### Screening point defects in crystals that contain arsenic for a target change in volume per atom

Suppose a change in volume per atom of 3.89 % is required, within 0.20 %. Which of 14 point defects in crystals that contain arsenic provides it? We calculate candidates one at a time, using VASP 6.6.1 with r2SCAN. From earlier calculations we already have the distance to the site's neighbours for every candidate:

| candidate | crystal structure | defect | mean distance to neighbours (Å) |
|---|---|---|---|
| Nb2AsP | Cm | 8.33% Hf | 2.63 |
| Al2GaSb2As | Imm2 | Ge-doped, cell of 30 atoms | 2.65 |
| Al8Sb3As2P3 | P3m1 | Sn-doped, cell of 48 atoms | 2.61 |
| Al3BAs4 | R3m | Zn-doped, cell of 32 atoms | 2.41 |
| AlIn5As2P4 | P3m1 | Sn-doped, cell of 48 atoms | 2.73 |
| AlIn2SbAs2 | P3m1 | 12.5% Cd | 2.66 |
| Al4GaAs5 | Cm | 25% Cd | 2.63 |
| Al4SbAs3 | Pmm2 | Se-doped, cell of 32 atoms | 2.56 |
| Al4As3P | Amm2 | Te-doped, cell of 32 atoms | 2.69 |
| AlGa5As6 | Pm | Hg-doped, cell of 24 atoms | 2.59 |
| AlInAsP | R3m | 25% Sn | 2.72 |
| PdAs2 | Pa-3 | Pt-doped, cell of 24 atoms | 2.51 |
| AlGaInAs3 | Pm | Pb-doped, cell of 24 atoms | 2.76 |
| PbAs2O6 | P-31m | Ti-doped, cell of 27 atoms | 1.96 |

Since earlier results for point defects in crystals that contain arsenic show that a larger distance to the site's neighbours mostly comes with a larger change in volume per atom, the distance to the site's neighbours serves as a guide.

We begin with Zn-doped Al3BAs4 and obtain -0.43 %.

Too low, then. Next is Pb-doped AlGaInAs3, whose distance to the site's neighbours of 2.76 Å is larger, and it yields 3.70 %.

That result matches the target of 3.89 %, and the search stops after two runs.